Using PW91 in VASP, we look for the biaxial strain in the (001) plane that brings the mean nearest-neighbour distance of Ga4Sb2AsP (Cm) to 2.4802 Å, within 0.0020 Å. We can run calculations at -1.6, -0.8, 0, +0.8 and +1.6 % and at no other settings.

The search begins with a run at 0 %, giving 2.4975 Å.

The current value is too high. It is known that stretching a crystal usually moves its atoms apart, so -1.6 % is the sensible next step. The run at -1.6 % gives 2.4797 Å.

That is within the tolerance, and the search is complete.

If we interpolate between the runs, exactly 2.4802 Å corresponds to about -1.555 %.